## Crystals that contain aluminium screened for a wanted density of states near the Fermi level

Which of 11 crystals that contain aluminium has a density of states near the Fermi level of 0.404 states/eV per atom, within 0.020 states/eV per atom? We calculated the density of states near the Fermi level with HSEsol in the unnamed plane-wave code, one candidate at a time. We took the structures from earlier relaxations with r2SCAN. The mean atomic mass of each candidate is known and given in the table.

```
candidate   structure  mean atomic mass (u)
Al4CuIr5       P4/mmm                113.26
TiAl2Pt        P4/mmm                 74.23
Hf2AlN       P6_3/mmc                 99.49
Al4Ni5Cu       P4/mmm                 46.49
HfTaAlC         P-6m2                 99.61
TiAl2NiCu4       Pmmm                 51.84
Sc6Al2O         Fm-3m                 37.74
TiAl2Co        P4/mmm                 40.19
Al5Co4Ru       P4/mmm                 47.17
Ti5Al4Cu       P4/mmm                 41.08
TaAlMoC         P-6m2                 78.97
```

The choice of candidates followed a trend from earlier results for crystals that contain aluminium. In these, the density of states near the Fermi level mostly falls as the mean atomic mass rises. TiAl2Pt was calculated first. It gives 0.283 states/eV per atom. The result falls short of the target. TiAl2NiCu4, with its lower mean atomic mass of 51.84 u, gives 0.401 states/eV per atom. The result is within the tolerance, so the search ends with this crystal after two runs.